The aim is the share of Si replaced by Ge that brings the refractive index at 193 nm of MoSi2 (P6_222) to 2.770 within 0.010. The calculations use r2SCAN (shifted to the HSE03 gap) in VASP. Calculations are available only at 0, 33.3, 50 and 83.3 %.

A first run at 50 % returns 2.672.
This is below the target, and a single run does not show which way to move, so a second run is made at 0 %. It gives 2.776.
The result meets the target of 2.770 within the tolerance, ending the search after two runs.
Exactly 2.770 would follow at about 2.9 %, by interpolation between the runs.